I sought, among 9 crystals of space group I-4 that contain selenium, a crystal with a formation energy of -1.107 eV/atom within 0.030 eV/atom. The formation energy was computed with PBEsol in the unnamed plane-wave code, one candidate at a time. For each candidate the mean atomic mass is already known. It is listed in the following table.

```
candidate,mean atomic mass (u)
Ga2CdSe4,81.11
ZnAu2SiSe4,100.41
BeCu2GeSe4,65.58
ZnAg2SiSe4,78.14
ZnCu2SiSe4,67.06
Mg4BeSe5,50.11
CaAlGaSe4,64.67
CaMgGaAgSe4,69.73
ZrZnCu2Se4,74.95
```

Among crystals of space group I-4 that contain selenium, a higher mean atomic mass has mostly gone together with a higher formation energy in earlier results, and I let this guide my choice. The search starts with ZnAu2SiSe4. Its formation energy is -0.222 eV/atom. Too high. The next choice is therefore CaAlGaSe4, with a lower mean atomic mass of 64.67 u. Its result is -1.039 eV/atom. The result is above the target. Moving to a lower mean atomic mass, I took Mg4BeSe5, at 50.11 u, which gives -1.109 eV/atom. This is the crystal I was looking for, so the search ends here, after three runs.